For LaAlO3 (cubic perovskite), the strain along [110] under uniaxial stress is sought at which the volume per atom comes to 10.59 Å³ within 0.02 Å³. The runs use r2SCAN+D3(BJ) in the unnamed plane-wave code. Calculations are available only at the following settings: -3, -1.5, 0, +1.5 and +3 %.

Starting at 0 %, the value comes out as 10.77 Å³. The value so far is too high. Since stretching a crystal usually gives it more volume, the next run uses -1.5 %, which gives 10.67 Å³. By a linear estimate, the target lies at about -2.7 %. The next run uses the nearest available setting, -3 %, and gives 10.59 Å³. This is within the tolerance, which ends the search after three runs.

The runs described above are listed below in the order in which they were made.

| strain (%) | volume per atom (Å³) |
|---|---|
| 0 | 10.77 |
| -1.5 | 10.67 |
| -3 | 10.59 |